**Finding the biaxial strain in the (001) plane at which SiSn (Cm) reaches the wanted volume per atom**

We look for the biaxial strain in the (001) plane at which SiSn (Cm) has a volume per atom of 27.44 Å³, within 0.04 Å³. All runs use GFN1-xTB in tblite 0.8.0. The available settings are limited to -1, 0, +1 and +2 %.

Run 1 at 0 % gives 26.99 Å³. It is known that stretching a crystal usually gives it more volume. With the value too low, the next setting is +1 %, and it gives 27.23 Å³. By a straight line through the last two points, the target lies near +1.9 %. At +2 %, the closest available, the result is 27.46 Å³. This is close enough to the target, and the search ends after three runs.